Search over strain along [11-20] under uniaxial stress for a wanted density of SnSb2Te4 (R-3m)

At which strain along [11-20] under uniaxial stress does the density of SnSb2Te4 (R-3m) come to 6.37 g/cm³, within 0.01 g/cm³? Calculations with rev-vdW-DF2, run in VASP, are used to settle this. Runs are possible only at the following settings: -3.6, -2.4, -1.2 and 0 %.

At 0 %, the starting point, the result is 6.34 g/cm³. The latest result is too low. The next setting is taken from the side indicated by the fact that stretching a crystal usually lowers its density, so the search proceeds to -2.4 %, where the value is 6.40 g/cm³.

Drawing a straight line through the two most recent results puts the target near -1.2 %, so the next run uses the closest available setting, -1.2 %, and obtains 6.37 g/cm³. The result is within the tolerance, so the workflow accepts it and stops the search.